We screened 9 crystals that contain silicon for a minimum direct gap of 3.49 eV, within 0.10 eV, by calculating one candidate at a time with r2SCAN in VASP. All calculations used structures previously relaxed with PBE. The mean atomic mass, already known for every candidate, is listed in the following table.

| candidate | structure | mean atomic mass (u) |
|---|---|---|
| TiCdSi2O7 | C2 | 29.9 |
| SiS2 | I-42d | 30.7 |
| SiGe2SnO8 | P3 | 35.0 |
| TiSiN2O | Cc | 24.0 |
| SiO2 | I-4 | 20.0 |
| ZrSiGeO6 | P2 | 32.0 |
| SnSiO4 | P-3m1 | 35.1 |
| SiSnC2 | P3m1 | 42.7 |
| RbInSiO4 | P6_3 | 41.8 |

For crystals that contain silicon, earlier results indicated that the minimum direct gap was mostly smaller when the mean atomic mass was higher. The choice of candidates followed this trend. For ZrSiGeO6, calculated first, the minimum direct gap came out as 5.05 eV. The result exceeded the target, so a candidate with a higher mean atomic mass was calculated next. For RbInSiO4, with 41.8 u, the result was 3.42 eV. The search among crystals ended here, as this candidate matched the target within the tolerance.